Finding the strain along [001] under uniaxial stress that gives MnFeNi3Pd3 (Pmm2) a chosen mean nearest-neighbour distance

The mean nearest-neighbour distance of MnFeNi3Pd3 (Pmm2) is to be brought to 2.6086 Å, within 0.0005 Å, by a suitable choice of strain along [001] under uniaxial stress. The calculations use PET-OMat-S in UPET. Runs are possible at 0, +0.8, +1.6 and +2.4 %, and not at any setting in between.

At +0.8 %, the first run yields 2.6041 Å. Here the value is too low, and stretching a crystal usually moves its atoms apart. This points to +1.6 % as the next setting, which yields 2.6073 Å. The last step went the right way but not far enough, so the next run is at +2.4 %, further on. It gives 2.6098 Å. The target of 2.6086 Å falls between the results for +1.6 % and +2.4 %, which are adjacent settings, and neither result is close enough. Of the two, +2.4 % comes nearest with 2.6098 Å. Interpolating linearly, the target would be met at roughly +2.02 %.